Target: a maximum zone-centre phonon frequency without LO shift of 442.81 cm⁻¹, within 30.00 cm⁻¹. Candidates: 9 crystals that contain cadmium. Method: MACE-MPA-0 in MACE 0.3.16, one candidate per run. Values of volume per atom for each candidate, from earlier calculations, are listed below.

| candidate | structure | volume per atom (Å³) |
|---|---|---|
| Cd2AgCCl | P4/mmm | 19.27 |
| InCd2C | Cmcm | 22.39 |
| Cd4As2Se | P-6m2 | 31.08 |
| Cd2Sn2Te3Se | P4/mmm | 29.44 |
| MgZn2Cd2Se5 | C2/m | 21.43 |
| Mg2ZnCdO4 | P4/mmm | 11.03 |
| TiCdSi2O7 | C2 | 11.82 |
| Zn4CdS5 | R3m | 21.33 |
| CdSnH2O4 | Pm | 10.60 |

Earlier results show that maximum zone-centre phonon frequencies without LO shift of crystals that contain cadmium mostly fall as their volumes per atom rise. The choice of candidates follows this. Starting with CdSnH2O4, the result is 2465.62 cm⁻¹. Since the value is above the target, Cd4As2Se is chosen next for its larger volume per atom of 31.08 Å³. It yields 256.74 cm⁻¹. Fitting a straight line to the last two points, the target corresponds to a volume per atom near 29.35 Å³. Cd2Sn2Te3Se, at 29.44 Å³, is the nearest candidate left and yields 117.40 cm⁻¹. The result for Cd2Sn2Te3Se moved away from the target, contrary to the rule of thumb, so the volume per atom is not the only factor. The search continues. Since the value is below the target, InCd2C is chosen next for its smaller volume per atom of 22.39 Å³. It yields 448.68 cm⁻¹. The result matches the target, which identifies this crystal as the one sought and ends the search.